We calculate the ionisation energy of 13 films that contain barium one by one with PBE in VASP until one lands within 0.100 eV of 5.750 eV. We already know the band gap of each candidate from earlier calculations, listed here.

```
candidate         crystal structure    film  band gap (eV)
Ba6SiGeI4(010)                 Fdd2   7.1 Å            0.5
BaSrZr2O6(100)                I-42m  11.8 Å            3.5
Ba2TaBiO6(010)                 C2/m  12.2 Å            2.6
Ba2YNbO6(110)                 Fm-3m  12.0 Å            2.5
BaF2(111)                  fluorite  14.4 Å            6.1
Ba2ScTaS6(11-20)                R-3   7.1 Å            1.5
BaCaGa4P4(11-20)              P-3m1   3.9 Å            0.7
BaSn2PbO6(100)                I-42m   5.8 Å            2.0
BaSrZrHfO6(100)                 I-4   5.9 Å            3.5
BaO(110)                  rock salt   9.9 Å            1.3
BaClF(100)                   P4/nmm  11.1 Å            5.0
BaSe(110)                 rock salt  14.1 Å            1.7
BaHgO2(11-20)                  R-3m   4.2 Å            2.6
```

Among films that contain barium, those with a larger band gap mostly have a higher ionisation energy, according to earlier results. We use this to choose the next candidate.

The search begins with BaF2(111). Its ionisation energy comes out at 7.211 eV. Above target. Next comes BaClF(100), with a smaller band gap (5.0 eV), and the result is 6.147 eV. To bring the value down, we pick a crystal with a smaller band gap, BaSrZr2O6(100) at 3.5 eV. It gives 5.754 eV. This crystal meets the target of 5.750 eV, so the search ends after three runs.